Determination of the pressure at which HfB2 (P6/mmm) attains a target maximum zone-centre phonon frequency without LO shift

The pressure at which the maximum zone-centre phonon frequency without LO shift of HfB2 (P6/mmm) reaches 786 cm⁻¹, within 2 cm⁻¹, was sought by calculations at the PET-OMAD-S level with UPET. Only the settings 0, 2.5, 5 and 10 GPa can be used for the runs.

Initially, 0 GPa was used, and 762 cm⁻¹ was obtained. A value below the target was obtained in the first run, which used a setting at one end of the range. The search is therefore continued on the one remaining side, with 2.5 GPa. The result is 774 cm⁻¹. Drawing a straight line through the last two points yields about 5.0 GPa for the target. The next run was therefore performed at 5 GPa, giving 786 cm⁻¹. This lies within the tolerance, and the search is ended.